Which of 11 crystals that contain nitrogen has a band gap of 5.538 eV, within 0.100 eV? The band gap is calculated with r2SCAN+D3(BJ) in VASP 6.6.1, one candidate at a time. The crystal structures had been relaxed with PBEsol before these calculations. For all candidates, the mean atomic mass is known in advance. It is given below.

```
candidate          mean atomic mass (u)
AlGa3Sb4N8 (P3m1)                 52.20
AlN (rock salt)                   20.49
In4Sb3N (P-4m2)                  104.82
GaAlN2 (Pmc2_1)                   31.18
GaInAsN (R3m)                     68.37
AlGaInN3 (Imm2)                   42.26
Ga4Sb3N (P-4m2)                   82.27
Al3PN2 (P3m1)                     23.32
Ca2HN (P-3m1)                     23.79
CaSnNCl (R3m)                     52.06
SrSnNCl (R3m)                     63.95
```

For crystals that contain nitrogen, a higher mean atomic mass mostly goes with a smaller band gap. The search uses this trend to pick candidates.

The first candidate is Ga4Sb3N. Its band gap comes out at 0.000 eV.

The result is too low. We turn to a lower mean atomic mass and choose AlN (20.49 u). It yields 5.474 eV.

This meets the target of 5.538 eV, so the search ends here.